## Identification of a crystal with a target maximum zone-centre phonon frequency without LO shift among crystals of space group R3m

The question to be answered is which of 15 crystals of space group R3m has a maximum zone-centre phonon frequency without LO shift of 638.85 cm⁻¹, within 10.00 cm⁻¹. The maximum zone-centre phonon frequency without LO shift is calculated for one candidate at a time with SevenNet-0 in SevenNet 0.13.0.

For each candidate, the bulk modulus has been calculated previously. These values are collected in the table.

\begin{tabular}{lr}
\hline
candidate & bulk modulus (GPa) \\
\hline
LaLuCO & 112 \\
In5SbAs2P2 & 42 \\
AlInCdO4 & 146 \\
Al5SbAs2P2 & 71 \\
TiCrCo2Sb2 & 110 \\
Zn2Al2CdO6 & 149 \\
CaZnFe4O8 & 134 \\
Al2Cd3O6 & 124 \\
ZrTaSiC & 167 \\
GeSnPb6C6 & 84 \\
LiGaS2 & 28 \\
TiMoN & 261 \\
PrYO2F2 & 117 \\
Hf2Ti2MoN5 & 245 \\
ScZnInO4 & 146 \\
\hline
\end{tabular}

For crystals of space group R3m, earlier results indicate that the maximum zone-centre phonon frequency without LO shift is mostly higher where the bulk modulus is higher. This trend is used in choosing the next candidate.

The search is begun with LaLuCO, for which 492.04 cm⁻¹ is obtained. A value below the target calls for a crystal with a higher bulk modulus. The choice falls on Zn2Al2CdO6 (149 GPa), which yields 664.15 cm⁻¹. A value above the target calls for a crystal with a lower bulk modulus. The choice falls on CaZnFe4O8 (134 GPa), which yields 634.11 cm⁻¹. This meets the target: CaZnFe4O8 gives 634.11 cm⁻¹.